**Screening crystals that contain platinum for a target transverse speed of sound**

We look for a crystal among 9 crystals that contain platinum whose transverse speed of sound is 1.45 km/s, to within 0.04 km/s. Each candidate is calculated in turn with SevenNet-l3i5, using SevenNet.

Previous calculations have established the volume per atom of each candidate. These values are collected here.

| candidate | structure | volume per atom (Å³) |
|---|---|---|
| NiPtRu2 | P4/mmm | 13.702 |
| Al5CuPt | Cm | 15.286 |
| MgPtSb | half-Heusler | 21.417 |
| AlCuPt2 | I-4m2 | 14.412 |
| Mn2Ni5Pt | P4/mmm | 12.032 |
| Co4NiCu2Pt | P2/m | 11.874 |
| MnPtSb | half-Heusler | 20.178 |
| V2NiPt5Si8 | Pm | 14.418 |
| CoNi2Pt12 | I4/m | 14.839 |

The choice of candidates is guided by earlier results for crystals that contain platinum, in which a larger volume per atom mostly came with a lower transverse speed of sound.

We start with NiPtRu2, which gives 2.24 km/s. To bring the value down, we go to a larger volume per atom. The candidate MnPtSb, at 20.178 Å³, gives 1.44 km/s. The search is complete after two runs, with this crystal as the result.